Here is a search problem. Which of these 11 crystals of three elements has a density of 7.85 g/cm³ to within 0.20 g/cm³? We answer it with UPET at the PET-OMat-S level, one candidate after another. For every candidate the mean atomic mass is already known. Here it is:

```json
[
  {"candidate": "Li3FeN2", "structure": "Ibam", "mean atomic mass (u)": 17},
  {"candidate": "CuInS2", "structure": "I-42d", "mean atomic mass (u)": 61},
  {"candidate": "GdInPb", "structure": "P6_3/mmc", "mean atomic mass (u)": 160},
  {"candidate": "Rb2HfCl6", "structure": "Fm-3m", "mean atomic mass (u)": 62},
  {"candidate": "LaAl4Co", "structure": "Pmma", "mean atomic mass (u)": 51},
  {"candidate": "VCoSn", "structure": "half-Heusler", "mean atomic mass (u)": 76},
  {"candidate": "Mg7CdSi4", "structure": "P-43m", "mean atomic mass (u)": 33},
  {"candidate": "W3Si4Ge2", "structure": "C2/m", "mean atomic mass (u)": 90},
  {"candidate": "Cd2SnO4", "structure": "Imma", "mean atomic mass (u)": 58},
  {"candidate": "NbInC2", "structure": "P6_3mc", "mean atomic mass (u)": 58},
  {"candidate": "MnFeNi", "structure": "I4mm", "mean atomic mass (u)": 56}
]
```

To choose the next candidate, we use a trend from earlier results for crystals of three elements: where the mean atomic mass is higher, the density is mostly higher too.

Starting with Li3FeN2, we get 3.20 g/cm³.

Being below the target, the result points to a higher mean atomic mass. For W3Si4Ge2 (mean atomic mass 90 u), the calculation gave 10.47 g/cm³.

Using a linear estimate through the last two points, we aim for a mean atomic mass of about 64 u. That leads us to Rb2HfCl6, with 62 u, and the result is 3.30 g/cm³.

Drawing a straight line through the last two points, we expect the target near a mean atomic mass of 80 u. The closest candidate left is VCoSn, at 76 u. Its result is 7.76 g/cm³.

So this crystal is the one we were looking for.